Tuning the minimum direct gap of SiCN2 (Pmn2_1) by biaxial strain in the (001) plane

The question is at which biaxial strain in the (001) plane the minimum direct gap of SiCN2 (Pmn2_1) reaches 2.759 eV, within 0.030 eV. We answer it with mTASK calculations in VASP. Before these calculations, all structures had been relaxed with r2SCAN. Keep in mind that the calculations are available at 0, +1, +2 and +3 % and at no other settings.

The first run, at +3 %, gives 2.577 eV.
We began at the edge of the range of settings, and the value fell short. The search can only continue on the remaining side, and the next candidate is +2 %, giving 2.763 eV.
That meets the target within the tolerance, which ends the search after two runs.
An interpolation between the runs places an exact 2.759 eV at about +2.02 %.